We wanted to find the biaxial strain in the (110) plane at which RbCl (CsCl type) had a volume per atom of 29.403 Å³, give or take 0.040 Å³. For that we ran PBEsol in VASP. Only the settings -1, -0.5, 0, +0.5 and +1 % are admissible for the calculations.

We opened with a run at +1 %. It returned 29.747 Å³.
Since stretching a crystal usually gives it more volume, and our value was too high, we went to +0.5 % next. It came out at 29.563 Å³.
We drew a straight line through the last two points, which hit the target near +0.07 %. We ran at 0 %, the closest setting we had, and got 29.378 Å³.
This was close enough to 29.403 Å³, so no further runs were needed.